## Screening of crystals of two elements for minimum direct gap

The task is to identify which of 9 crystals of two elements has a minimum direct gap of 5.725 eV, within 0.200 eV. The minimum direct gap is calculated for one candidate at a time with LAK in VASP 6.6.1. The geometries were taken from an earlier relaxation with r2SCAN.

The table below lists the known mean atomic mass for each candidate.

```
candidate      mean atomic mass (u)
ZnTe (P6_3mc)                  96.5
TiO2 (rutile)                  26.6
Al2O3 (C2/m)                   20.4
NbO2 (I4_1/a)                  41.6
Si7Sn9 (Cm)                    79.1
Si2Ge (C2/m)                   42.9
PtO2 (Pnnm)                    75.7
SiO2 (I4/mmm)                  20.0
Si7Ge9 (Cm)                    53.1
```

The selection relies on a trend seen in earlier results for crystals of two elements: those with a higher mean atomic mass mostly have a smaller minimum direct gap.

1. A first calculation, for TiO2, gives 2.336 eV.
2. With the result too low, a candidate with a lower mean atomic mass is selected, namely SiO2 at 20.0 u. It yields 5.679 eV.

This crystal matches the target of 5.725 eV within the tolerance. The search ends after two runs.